The aim was to find, among 13 crystals that contain gallium, a crystal whose band gap is 2.94 eV to within 0.20 eV. Each candidate was calculated separately using rSCAN in VASP 6.6.1. The crystal structures had been relaxed with PBEsol before these calculations. For guidance, the table gives the known mean atomic mass of every candidate.

```
candidate     structure  mean atomic mass (u)
Sc2NbVGa4Sb4       C222                    83
YSc3GaN5             Cm                    36
GaIn          CsCl type                    92
AlGaSbAs           P3m1                    73
Al3GaO6              R3                    25
Al2Ga5InAs8          Cm                    70
GaAuO2         P6_3/mmc                    75
Nb4AlGa3           Pmmm                    76
NbGa2Ni9         P4/mmm                    63
ScGaO3              R32                    33
AlGa7As8          P-4m2                    70
Mn6GaSnC2        P4/mmm                    54
Ga4GeO8            C2/m                    37
```

Earlier results for crystals that contain gallium show that those with a higher mean atomic mass mostly have a smaller band gap, and this is used to guide the choice of candidates.

Starting with Al3GaO6, the result is 5.62 eV. The value is too high. Moving to a higher mean atomic mass, the next candidate was Mn6GaSnC2, with 54 u, and it gave 0.00 eV. A linear estimate from the last two results points to a mean atomic mass near 39 u. The closest remaining candidate is Ga4GeO8, at 37 u, which gives 2.93 eV. This is the crystal in question, and the search ends after three runs.